At which biaxial strain in the (0001) plane does the band gap of PbSb2O6 (P-31m) reach 2.758 eV, within 0.020 eV? We answer this with HSE06@PBE calculations in GPAW. All calculations use structures relaxed beforehand with PBEsol. Our setup supports runs at -1, 0, +1 and +2 % only.

The first run, at −1 %, gives 3.194 eV. Because the first run already sits at an extreme setting and its value is too high, the search can only move in one direction. The next run takes +1 % and yields 2.909 eV. From a linear estimate on the last two points, the target lies at about +2.1 %. The run at the nearest setting, +2 %, gives 2.759 eV. The result matches the target of 2.758 eV within the tolerance, and the search stops after three runs.